## The uniaxial stress of In2O3 (R-3c) as a function of strain along [0001] under uniaxial stress

This section reports on a search for the strain along [0001] under uniaxial stress at which In2O3 (R-3c) attains a uniaxial stress of 4.509 GPa, with a tolerance of 0.500 GPa. All runs use PBEsol in GPAW. The available settings are limited to -3, -1.5, +1.5 and +3 %, and calculations at intermediate values are not possible.

The initial run was made at +1.5 % and produced 2.274 GPa. It is established that more stretching needs more tensile stress. Given that the value so far is too low, the next setting to examine is +3 %, and its result is 4.578 GPa. This lies within the tolerance of the target, and the search is concluded after two runs. An interpolation between the runs indicates that a value of exactly 4.509 GPa corresponds to roughly +2.96 %.